### Search over pressure for a target lattice parameter a in AlWMo (Imm2)

The task for AlWMo (Imm2) is to find the pressure that brings its lattice parameter a to 2.646 Å, within 0.003 Å, using PET-OMat-S calculations in UPET. Runs can be done at 0, 4, 8 and 16 GPa only.

At 0 GPa, the first calculation returns 2.697 Å. With the value too high and the fact that pressure usually shortens the lattice parameters, 4 GPa is the next setting to run. It yields 2.683 Å. From the last two runs, a linear estimate gives roughly 14.6 GPa. The closest setting that can be run is 16 GPa, and it yields 2.647 Å. This meets the tolerance. Search finished.